This memo describes a search for the biaxial strain in the (10-10) plane at which Ti2MnNiO6 (R3) has a maximum atomic spin moment of 3.74 μB, with a tolerance of 0.01 μB. The calculations use PBE in the unnamed code. Calculations are available only at the following settings: -3, -2, -1 and 0 %.

The search begins at -3 %, which gives 3.68 μB. The opening run was placed at the end of the range and returned a value below the target. This leaves candidate settings on one side only. The run at -1 % follows and yields 3.74 μB. This satisfies the tolerance, and the search is concluded.